For SiGe2Sn (P3m1), we look for the biaxial strain in the (0001) plane that gives a density of 4.71 g/cm³, accepting a deviation of 0.01 g/cm³. The runs are done with GPAW at the PBE level. Each run must use one of the settings -1.6, -0.8, 0, +0.8 and +1.6 %. Other settings are not available.

Run 1 is made at 0 %. Result: 4.69 g/cm³. Known from physics: stretching a crystal usually lowers its density. With the current value too low, the search moves to -1.6 % and obtains 4.81 g/cm³. Since the results at -1.6 % and 0 % bracket the target, the next run is at -0.8 %, in between. Result: 4.75 g/cm³. The search ends without a match. The settings -0.8 % and 0 % are neighbours, and the target of 4.71 g/cm³ lies between their results, but neither result is within the tolerance. The closer of the two is 0 %, with 4.69 g/cm³. A straight line between the two results reaches the target at about -0.27 %.